### Mean nearest-neighbour distance of Si3SnO8 (Pmm2) as a function of strain along [001] under uniaxial stress

The aim is to find the strain along [001] under uniaxial stress for which Si3SnO8 (Pmm2) has a mean nearest-neighbour distance of 1.811 Å, to within 0.001 Å. Calculations with PBE, carried out in the unnamed plane-wave code, serve this purpose. Results can be obtained at -2, -1, 0, +1 and +2 %, and at no other settings.

An initial calculation at +2 % yields 1.826 Å. It is known that stretching a crystal usually moves its atoms apart. As the value at this stage is too high, the search proceeds to +1 %, which gives 1.819 Å.

The last two runs, joined by a straight line, indicate the target at roughly -0.1 %. The closest setting that can be used is 0 %, where the result is 1.811 Å. This agrees with the target within the tolerance, so no further calculation is required.